Picking one of the point defects in crystals that contain platinum by its change in volume per atom

We search 10 point defects in crystals that contain platinum for one with a change in volume per atom of -1.2 %, give or take 0.2 %, running r2SCAN+D3(BJ) in VASP for one candidate at a time. For each candidate, the distance to the site's neighbours is already known from earlier calculations. The table collects these values.

```
candidate    crystal structure                      defect  mean distance to neighbours (Å)
Pt3SnSe6S2                P3m1                    16.7% Cl                           2.6061
PtTe                      R-3m  Br-doped, cell of 28 atoms                           2.6394
PtSnSe4                   P2/m  Zr-doped, cell of 24 atoms                           2.7024
Pt4Se5S3                  P3m1   I-doped, cell of 36 atoms                           2.7708
Pt3Te2Se2S2               P3m1  As-doped, cell of 36 atoms                           2.5215
Pt4Te3Se3S2               P3m1                      25% Cl                           2.6827
PtSnSe2S2                 P3m1  Bi-doped, cell of 36 atoms                           2.7171
ZrPtSe2S2                 P3m1  Br-doped, cell of 24 atoms                           2.7948
HfPtSe4                  P-3m1  Sn-doped, cell of 24 atoms                           2.6793
PtSe2                CdI2 type                     5.56% P                           2.3987
```

For point defects in crystals that contain platinum, earlier results link a larger distance to the site's neighbours to a larger change in volume per atom in most cases. That guides which candidate comes next.

1. Starting candidate Zr-doped PtSnSe4. Result: 0.3 %.
2. The result lies above the target. Next is Pt3SnSe6S2 with 16.7% Cl, whose distance to the site's neighbours is smaller (2.6061 Å), and it yields 0.3 %.
3. Too high. We pick As-doped Pt3Te2Se2S2 with a smaller distance to the site's neighbours of 2.5215 Å and obtain -1.2 %.

That matches -1.2 %, and the search ends with this crystal after three runs.